The aim is to find the share of Se replaced by Te at which Zn2CdSe3 (P3m1) attains a lattice parameter c of 10.4639 Å (tolerance 0.0400 Å). Calculations with PBE in GPAW 26.7.0 are used to answer this. Results can be obtained at 0, 33.3, 66.7 and 100 %. Intermediate or additional settings are not available.

Starting at 66.7 %, the value obtained is 10.7478 Å. A second run is needed to find the direction, the first value being too high. It is made at 33.3 % and gives 10.4617 Å. This lies within the tolerance, and the search ends here.